At which biaxial strain in the (001) plane does the maximum zone-centre phonon frequency without LO shift of TiSi (Cmmm) come to 351 cm⁻¹, to within 1 cm⁻¹? Calculations with r2SCAN in the unnamed code are used to find out. Only the settings 0, +1.5, +3 and +4.5 % can be run.

The first run, at 0 %, gives 367 cm⁻¹. Run 1 was made at an extreme setting. Its result exceeds the target, which leaves the settings on one side as the only candidates. +3 % follows and yields 358 cm⁻¹. A linear estimate from the last two points puts the target near +5.3 %. The run at +4.5 %, the closest available setting, gives 351 cm⁻¹. The deviation from the target is within the tolerance, which ends the search.

The table below gives the complete sequence of runs.

| strain (%) | max. phonon at Γ, no LO shift (cm⁻¹) |
|---|---|
| 0 | 367 |
| 3 | 358 |
| 4.5 | 351 |